This search looks for the biaxial strain in the (0001) plane that gives ZnSiN2 (P3m1) a volume per atom of 10.74 Å³, to within 0.02 Å³. Each run is an LAK calculation in VASP. Calculations are available only at -0.75, 0, +0.75 and +1.5 %.

The first run, at +1.5 %, gives 11.01 Å³.

So far the value was too high. The search moved to 0 % because stretching a crystal usually gives it more volume. This run gave 10.74 Å³.

The result lies within the tolerance. No further runs were needed.